The aim is to find the pressure at which the lattice parameter b of TiRuBi2O6 (C2/m) comes to 5.3765 Å, within 0.0040 Å. Calculations with r2SCAN in VASP are used for this. Runs may be made at 0, 4, 8, 12 and 16 GPa. No other settings are possible.

At 0 GPa, the first calculation yields 5.4317 Å. As pressure usually shortens the lattice parameters, and the present result is too high, the setting 8 GPa lies on the appropriate side. Its run gives 5.3880 Å.

Moving in the same direction, the next run is made at 16 GPa, since the last step fell short. The result is 5.3585 Å. From a straight line through the last two points, about 11.1 GPa is expected to meet the target. The nearest setting is 12 GPa, and it gives 5.3744 Å. This value meets the tolerance, and no further runs are needed.